Among 12 crystals of three elements, we look for one whose mean nearest-neighbour distance comes to 2.263 Å, with a tolerance of 0.020 Å. We compute the mean nearest-neighbour distance candidate by candidate, using PBE in VASP 6.6.1. The following table gives the mean atomic mass for each candidate, which is known before the search.

| candidate | structure | mean atomic mass (u) |
|---|---|---|
| Al2GaF9 | P4/mmm | 24.6 |
| ScNbO4 | I-4m2 | 33.6 |
| Hf4CN3 | Pmmm | 96.0 |
| Li5In3O4 | C2/m | 36.9 |
| CoRhRu | Imm2 | 87.6 |
| Zn2SnO3 | Cm | 49.6 |
| Zr2NbN3 | C2/c | 52.9 |
| DyAgS2 | R-3m | 83.6 |
| YHF | half-Heusler | 36.3 |
| Nb5VN3 | Cm | 61.9 |
| HfVP2 | Imm2 | 72.8 |
| NaLi7O4 | P-43m | 11.3 |

To choose the next candidate, I rely on earlier results for crystals of three elements: those with a higher mean atomic mass mostly have a larger mean nearest-neighbour distance.

For the first candidate, CoRhRu, we obtain 2.582 Å. With the result above the target, we turn to a lower mean atomic mass. The candidate Zr2NbN3 has a mean atomic mass of 52.9 u and gives 2.251 Å. That is close enough to 2.263 Å, and the search ends with this crystal.